### Adjusting the pressure to set the volume per atom of GeO (P4/nmm)

For GeO (P4/nmm), we search for the pressure that brings the volume per atom to 12.83 Å³ within 0.02 Å³. Each run is an LDA calculation in CP2K 2026.2. Keep in mind that calculations can be run only at 0, 0.5, 1 and 1.5 GPa, so the answer has to be one of these settings.

The search begins at 1 GPa, with a result of 12.87 Å³. The result so far is too high, and pressure lowers the volume per atom. On that basis the search continues with 1.5 GPa, which returns 12.76 Å³. The search ends without a match. The target of 12.83 Å³ falls between the results for 1 GPa and 1.5 GPa, which are neighbours among the available settings, yet both miss it by more than the tolerance. Of the two, 1 GPa comes closest at 12.87 Å³. Interpolating linearly, the target would be reached at about 1.18 GPa.